We search 12 crystals that contain lithium for a minimum direct gap of 2.493 eV, allowing 0.100 eV either way. One candidate at a time, the minimum direct gap is calculated with WC in Quantum ESPRESSO 7.5. The crystal structures had been relaxed beforehand with PBEsol. The table below lists the mean atomic mass of each candidate, which is already known.

| candidate | structure | mean atomic mass (u) |
|---|---|---|
| Li2InBiS4 | C2/m | 58.2 |
| NaLiBi2O6 | R3 | 54.4 |
| LiHgPO4 | Pnma | 43.2 |
| Li2TaVO6 | R3 | 34.2 |
| LiNbO3 | R3c | 29.6 |
| LiNbO3 | R-3c | 29.6 |
| LiMg2AlSe4 | I-42m | 49.8 |
| Li2LaBiS4 | C2/m | 61.3 |
| Li2NbBiO6 | R3 | 41.2 |
| Li2ScBiS4 | C2/m | 49.5 |
| NaLiAs2Se4 | Cm | 62.0 |
| LiNbO3 | R-3 | 29.6 |

Earlier results for crystals that contain lithium show that those with a higher mean atomic mass mostly have a smaller minimum direct gap. We use this to guide the choice among the candidates. The first candidate is Li2NbBiO6, and its minimum direct gap comes out at 1.646 eV. The value lies below the target, so we turn to LiNbO3 (R3c), whose mean atomic mass of 29.6 u is lower. It comes out at 3.521 eV. Drawing a straight line through the last two results, we expect the target near a mean atomic mass of 36.0 u. The closest remaining candidate is Li2TaVO6, at 34.2 u, which gives 2.527 eV. After three runs, we have our answer: Li2TaVO6, with 2.527 eV.